### Finding the biaxial strain in the (001) plane that gives HfO2 (P2_1/c) a set density

Search over biaxial strain in the (001) plane for HfO2 (P2_1/c): the density should come to 9.892 g/cm³ within 0.020 g/cm³. Calculations: PBE, VASP 6.6.1. Runs are limited to -1.5, -0.75, 0, +0.75 and +1.5 %.

Starting at 0 %, the result is 9.984 g/cm³. So far the result is too high. Because stretching a crystal usually lowers its density, the search moves to +0.75 %. The result there is 9.901 g/cm³. That lies close enough to the target of 9.892 g/cm³, and the search stops here after two runs.